Which of 11 crystals of three elements has an elastic constant C11 of 490.58 GPa, within 10.00 GPa? The elastic constant C11 is calculated with optB88-vdW in SIESTA 5.4.2, one candidate at a time.

For each candidate, the volume per atom from previous calculations is given in the table below.

| candidate | structure | volume per atom (Å³) |
|---|---|---|
| BaLiAs | P-6m2 | 27.3 |
| ZnGeN2 | R-3m | 10.0 |
| Al3BiSb2 | I-4m2 | 31.6 |
| LiMgSb | P4/nmm | 22.1 |
| SrZnO2 | P4/mmm | 14.2 |
| Ge2SeS | R-3m | 22.4 |
| B2PN | P-4m2 | 8.9 |
| Sr3SnO | Pm-3m | 27.2 |
| Al3Sb2As | I-4m2 | 28.3 |
| Y4PTe3 | Pm-3m | 27.8 |
| Sr2NF | R-3m | 18.9 |

The choice of candidates follows a trend seen in earlier results for crystals of three elements, where a larger volume per atom mostly goes with a lower elastic constant C11. The first candidate is BaLiAs, with a calculated elastic constant C11 of 75.17 GPa. The result is too low. The next candidate, ZnGeN2, has a smaller volume per atom (10.0 Å³) and gives 400.41 GPa. The value lies below the target, so B2PN, whose volume per atom is smaller at 8.9 Å³, is calculated next. It gives 493.00 GPa. The result agrees with the target of 490.58 GPa within the tolerance. The search ends with this crystal.